The target is a density of 5.472 g/cm³ ± 0.005 g/cm³ for InAlN2 (P3m1). The strain along [0001] under uniaxial stress is varied and each setting is evaluated with WC in Quantum ESPRESSO. Calculations are available only at the following settings: -1, 0, +1 and +2 %.

At 0 %, the initial calculation yields 5.460 g/cm³. The current value is too low. Since stretching a crystal usually lowers its density, the next run uses -1 % and gives 5.486 g/cm³. No setting meets the tolerance. The target of 5.472 g/cm³ lies between the results for -1 % and 0 %, which are neighbouring settings, but neither result is close enough. The closest is 0 %, at 5.460 g/cm³. Linear interpolation between the two places the target at about -0.5 %.